We want to know at which strain along [100] under uniaxial stress the uniaxial stress of Sn4PbSe5 (I4/mmm) comes to −0.98 GPa, allowing 0.10 GPa either way. PBE calculations in VASP 6.6.1 will tell us. In this exercise, calculations are limited to -2.4, -1.2, +1.2 and +2.4 %.

At −1.2 %, the first calculation gives −0.67 GPa. We move to −2.4 %, since the value so far is too high and more stretching needs more tensile stress. This run gives −1.18 GPa. The target of −0.98 GPa sits between the results for −2.4 % and −1.2 %, but no setting lies between these two, and neither result is within the tolerance. The closest is −2.4 %, with −1.18 GPa. A straight line through both results hits the target at about −1.9 %.